**Tuning the formation energy of V3MoO8 (Immm) by share of V replaced by Sn**

Target: a formation energy of −1.9334 eV/atom for V3MoO8 (Immm), within 0.0300 eV/atom. The setting varied is share of V replaced by Sn, and the formation energy is calculated with PBEsol using VASP. Runs are available only at 0, 33.3, 66.7 and 100 %.

At 33.3 %, the starting point, the result is −2.1062 eV/atom. Since the value is too low and the direction is not yet known, a second run was made at 0 %. It gives −2.3474 eV/atom. The next setting comes from a straight line through the last two runs, which hits the target at roughly 57 %. Nearest available is 66.7 %, with −1.9341 eV/atom. That is within tolerance of the target, so the search stops here.

Below is the complete list of runs, kept in the order they were performed.

```
share replaced (%)  formation energy (eV/atom)
33.3                                   −2.1062
0                                      −2.3474
66.7                                   −1.9341
```